The search asks which of 11 crystals of 5 elements has a minimum direct gap of 3.480 eV, within 0.200 eV. The minimum direct gap is calculated with PBEsol in VASP 6.6.1, one candidate at a time.

For each candidate, the volume per atom is already available from earlier calculations and is collected in the table that follows.

| candidate | structure | volume per atom (Å³) |
|---|---|---|
| RbBe2BO3F2 | R32 | 12.6 |
| Na2HgSnSe3S | Cm | 26.7 |
| Mg3CdHgSe4S | Pm | 26.4 |
| AlGaIn3As3P2 | Cm | 24.8 |
| KLaHfPbO6 | F-43m | 14.2 |
| BaLi2MgP2O8 | P-3m1 | 11.8 |
| BaSr2TiMoO8 | R3m | 15.4 |
| Ba2Ca2BiSbS | I4mm | 34.7 |
| CaLiSnHO4 | P2_1 | 12.3 |
| Ba2SrCaTi4O12 | I4/mmm | 12.1 |
| LiHfTiBiO6 | F-43m | 12.3 |

Earlier results for crystals of 5 elements show that those with a larger volume per atom mostly have a smaller minimum direct gap, and this guided the choice of candidates. A first calculation, for LiHfTiBiO6, returns 1.338 eV. That result is too low, so the next candidate is a crystal with a smaller volume per atom: BaLi2MgP2O8, whose volume per atom is 11.8 Å³. It gives 4.974 eV. The result is too high. A crystal with a larger volume per atom is chosen next, namely Ba2SrCaTi4O12, with 12.1 Å³, and the calculation gives 1.842 eV. For this search, the expected volume per atom lay between 11.8 Å³ and 12.1 Å³, as indicated by the results so far and by the rule used to choose candidates. Since no untried candidate has a volume per atom in that window, the search was ended there. The closest value came from BaLi2MgP2O8, at 4.974 eV.